The task: find the biaxial strain in the (0001) plane that gives BiSe (P-3m1) a mean nearest-neighbour distance of 2.928 Å, within 0.001 Å. We calculate with PET-MAD-S 1.6+D3(BJ) in UPET 0.3.1. Our data set gives results at -1.6, -0.8, 0, +0.8 and +1.6 % only.

Run one uses 0 % and yields 2.921 Å. Here stretching a crystal usually moves its atoms apart. Our result is too low, so +1.6 % is the sensible next step. It yields 2.934 Å.

The last two runs give a linear estimate of about +0.86 %. We choose +0.8 %, the closest setting, and find 2.928 Å. That is close enough to 2.928 Å, and we stop here after three runs.